Finding the biaxial strain in its plane that gives GeSb2Te2Se2 (single layer) a target effective electron mass

Target: an effective electron mass of 0.323 mₑ ± 0.010 mₑ for GeSb2Te2Se2 (single layer). The setting varied is biaxial strain in its plane, and each run is a PBEsol calculation in GPAW 26.7.0. The available settings are limited to -1.5, 0, +0.75 and +1.5 %.

The first run, at 0 %, gives 0.124 mₑ. As the result falls short of the target and one run cannot indicate the way to go, a further calculation is done at +0.75 %, with a result of 0.119 mₑ. As the step went in the wrong direction, −1.5 % is tried instead, with a result of 0.320 mₑ. That lies close enough to 0.323 mₑ, and the search stops after three runs.